**Share of Sn replaced by Ge as a route to a target mean nearest-neighbour distance in Sn2BrN (single layer)**

This search looks for the share of Sn replaced by Ge at which the mean nearest-neighbour distance of Sn2BrN (single layer) equals 2.313 Å, to within 0.010 Å. All runs are done with PBE in GPAW. Only 0, 25, 50, 75 and 100 % are possible as settings for the runs.

The first run, at 100 %, gives 2.183 Å. The first run used a setting at one end of the range, and its result was too low. Only settings on one side of it remain. The next run uses 75 % and gives 2.206 Å. The target is still ahead in the same direction. The next run is at 50 %. It gives 2.229 Å. That step went the right way, though not far enough. A run at 0 %, further in the same direction, gives 2.386 Å. A straight line through the last two runs reaches the target at about 23 %. The nearest available setting is 25 %, which gives 2.308 Å. This is within the tolerance, and the search ends after five runs.